We want to find the share of Pb replaced by Ge at which SnPb3Se4 (Pm-3m) has a formation energy of -0.2734 eV/atom, give or take 0.0200 eV/atom. To find it, we run r2SCAN calculations in the unnamed plane-wave code. The available settings are limited to 0, 33.3, 66.7 and 100 %.

At 0 %, the first calculation yields -0.6110 eV/atom.

The first run already used a setting at one end of the range, and its result came out too low. That leaves only the settings on one side, so the next run uses 66.7 %, which gives -0.2766 eV/atom.

This is close enough to the target, and no further runs are needed.